Target: a formation energy of -3.0247 eV/atom ± 0.1000 eV/atom. Candidates: 13 crystals of four elements. Method: HSE06, the unnamed code, one candidate per run.

For each candidate, the mean nearest-neighbour distance is already available from previous calculations, as follows.

```
candidate   structure  mean nearest-neighbour distance (Å)
Al4Co2CuRu     I4/mmm                               2.4431
ZrNb2WN4         P3m1                               2.1666
Ba2ZnAsN       P2_1/m                               2.3566
ZrNbW2N2         Amm2                               2.0672
SrHf2PbO6        Imm2                               2.1696
Hf2SiGeO8       I-4m2                               1.7537
MgMnW2O8           P2                               1.8718
BeCdSi2As4        I-4                               2.3559
AlGaW2S8           Cm                               2.3149
Al2CuAsTe2      I-4m2                               2.5344
ScTaPb2O6      P2_1/c                               2.1152
Cu2GeSe2S      Cmc2_1                               2.3131
Ga3CuP2Te2      P-4m2                               2.4597
```

Earlier results for crystals of four elements show that those with a larger mean nearest-neighbour distance mostly have a higher formation energy. This guides the choice of candidates. The calculation of ZrNb2WN4, as first candidate, yields -1.0333 eV/atom. The result exceeds the target. The next candidate therefore has a smaller mean nearest-neighbour distance: Hf2SiGeO8 (1.7537 Å), which gives -2.9845 eV/atom. This crystal is therefore the one sought, and no further candidates are examined.